Using PBEsol in GPAW 26.7.0, we determined the thickness of a film with (111) faces required for the work function of TiZn3 (Cu3Au type) to equal 4.14 eV within 0.02 eV. Runs are available at 4.5, 8.9, 13.4 and 17.8 Å and at no other settings.

The first calculation, at 17.8 Å, gave 3.98 eV. The result at the limiting setting was too low, which left a single direction open for the search. The value obtained with 8.9 Å was 4.14 eV. The result is within the tolerance, and no further runs were needed. In total the search took two runs.